Here is a search problem. For GaGe2SbTe5 (P3m1), at which share of Te replaced by Se does the volume per atom come to 26.71 Å³ within 0.30 Å³? The runs use rVV10 in the unnamed code. Keep in mind that results can be obtained for 0, 20, 60, 80 and 100 % only, so those are the settings we can check.

We start at 20 %. The result is 28.89 Å³. Since the result is too high and one point says nothing about the trend, we also try 60 %. This gives 26.87 Å³. This meets the target of 26.71 Å³ within the tolerance, which took two runs in all.